### Which of the crystals that contain potassium meets the elastic constant C13 target

The question is which of 9 crystals that contain potassium reaches an elastic constant C13 of 30.91 GPa, within 2.00 GPa. Candidates are calculated one after another using PET-OMat-S in UPET.

Each candidate and its volume per atom, computed earlier:

\begin{tabular}{lrr}
\hline
candidate & structure & volume per atom (Å³) \\
\hline
KMnRuAs2 & I-4m2 & 21.639 \\
K2NbVO6 & P4/mmm & 12.459 \\
KLiZrN2 & P-4m2 & 17.879 \\
KVS2 & R3m & 20.889 \\
K4CdP2 & R-3m & 36.842 \\
K3BaSe2Cl & P4/mmm & 40.290 \\
K2Mg2BiSb & P4mm & 33.675 \\
KMnO2 & I-42d & 15.916 \\
K2IrMoO6 & P4/mmm & 12.425 \\
\hline
\end{tabular}

For crystals that contain potassium, earlier calculations found a lower elastic constant C13 mostly where the volume per atom is larger. The next candidate is picked on that basis. A first calculation for K2NbVO6 gives 74.12 GPa. That is too high, so the next candidate should have a larger volume per atom: K2Mg2BiSb, with 33.675 Å³, which gives 11.48 GPa. Since the value is too low, KMnRuAs2 is tried next for its smaller volume per atom of 21.639 Å³. It gives 29.70 GPa. This is the crystal sought, and the search ends.